This search looks among 13 crystals of four elements for one with a band gap of 1.315 eV, within 0.100 eV. Candidates are calculated one by one with r2SCAN in VASP. The crystal structures were relaxed beforehand with another method, PBEsol. The following table lists the candidates with their mean atomic mass, known beforehand.

```
candidate,structure,mean atomic mass (u)
Si2GeSnP4,I-4,46
KAl2TlF8,Cmmm,37
Mg2ZrTiO6,Fm-3m,28
ZrHfPt2Ge2,P-4m2,134
PtSn3Se4S4,C2/m,83
Na5InSe2S2,P2_1,45
Ni4AgAuSn2,R3m,97
ScAl3Ga2N6,P3m1,29
Na2Li2TeO,R3m,34
MnFeCo3Pt3,P4mm,109
La2TiCuS6,Fm-3m,58
LiCr4SbO8,I-4m2,33
Sr2TiNbO6,I4/m,41
```

We choose candidates using a trend in earlier results for crystals of four elements. In these, the band gap is mostly smaller when the mean atomic mass is higher.

First, KAl2TlF8 is calculated. The result is 5.569 eV. The result is above the target. The next choice is ZrHfPt2Ge2, with a higher mean atomic mass of 134 u. It gives 1.358 eV. ZrHfPt2Ge2 meets the target with 1.358 eV. This took two runs.